Which of 12 crystals of space group Amm2 has a minimum direct gap of 3.9 eV, within 0.1 eV? To answer this, the minimum direct gap is calculated for one candidate at a time with PBE in CP2K.

Earlier calculations provide the formation energy of every candidate, as listed in the following table.

```
candidate   formation energy (eV/atom)
NaYZr2O6                        −3.100
KTaO3                           −2.741
Zr2TiPb3O9                      −2.379
BaZr3Pb2O9                      −2.745
RbTaO3                          −2.631
BaSiO3                          −2.629
AlIn3P4                         −0.355
Ba2NbSbO6                       −2.373
TiPbSO2                         −1.770
SrCaZr2O6                       −3.220
ScNbPb2O6                       −2.289
Ba2CaSn3O9                      −2.004
```

For crystals of space group Amm2, previous results indicate that the formation energy and the minimum direct gap tend to move in opposite directions, a higher formation energy mostly accompanying a smaller minimum direct gap. The next candidate is chosen with this in mind. The first calculation, for BaSiO3, yields 3.2 eV. That falls short, so the next candidate is NaYZr2O6, with a lower formation energy of −3.100 eV/atom. The calculation gives 3.9 eV. This crystal matches the target within the tolerance and is the one sought.